Using PBE in VASP, I calculate the density of 14 crystals of two elements one at a time until one gives 5.42 g/cm³ within 0.40 g/cm³.

The mean atomic mass of each candidate is already known and is listed below.

```
candidate            mean atomic mass (u)
MgO (I4/mmm)                           20
C7N (Fm-3m)                            12
Ga3N4 (I4/mmm)                         38
WS (P4/nmm)                           108
PdTe5 (F-43m)                         124
La3N2 (I4/mmm)                         89
BeH2 (Imm2)                             4
Si4N (Immm)                            25
Si3B4 (Pm-3m)                          18
DyBe (P4mm)                            86
Zn3S4 (P-43m)                          46
AlAs5 (P6/mmm)                         67
CaTa2 (cubic Laves)                   134
Ta2H3 (Pm-3m)                          73
```

Earlier results for crystals of two elements show that those with a higher mean atomic mass mostly have a higher density. I used this to choose among the candidates.

The first candidate is DyBe, with a density of 8.14 g/cm³.

Since the value is above the target, I choose Zn3S4, whose mean atomic mass is lower at 46 u. Its result is 3.62 g/cm³.

A straight line through the last two results puts the target at a mean atomic mass of about 62 u. Of the remaining candidates, AlAs5 comes nearest (67 u), and it gives 5.17 g/cm³.

The search ends with AlAs5, which gives 5.17 g/cm³, after three runs.